For LaInSb (I4_1md), find the pressure that gives a change in volume per atom of −0.98 %, within 0.10 %. Method r2SCAN, program unnamed. Choice of setting is restricted to 0.5, 1, 1.5 and 2 GPa.

The first setting, 2 GPa, gives −3.69 %. With the first run at an end of the range and its value too low, only one direction is left. Running 1.5 GPa gives −2.84 %. A straight line through the last two results points to about 0.41 GPa. 0.5 GPa is the nearest setting and gives −1.00 %. This lies within tolerance. No further runs are needed.